### Mean nearest-neighbour distance of CdHgSeS (R3m) as a function of biaxial strain in the (0001) plane

Calculations in VASP 6.6.1 with PBEsol are used here. They should find the biaxial strain in the (0001) plane at which CdHgSeS (R3m) reaches a mean nearest-neighbour distance of 2.538 Å, within 0.002 Å. Only a limited set of settings is available. It consists of -4.5, -3, -1.5 and 0 %.

Run one is at 0 %. It yields 2.561 Å. Our value is too high. Because stretching a crystal usually moves its atoms apart, the search moves toward −3 %. That run gives 2.538 Å. It meets the tolerance. In total the search took two runs.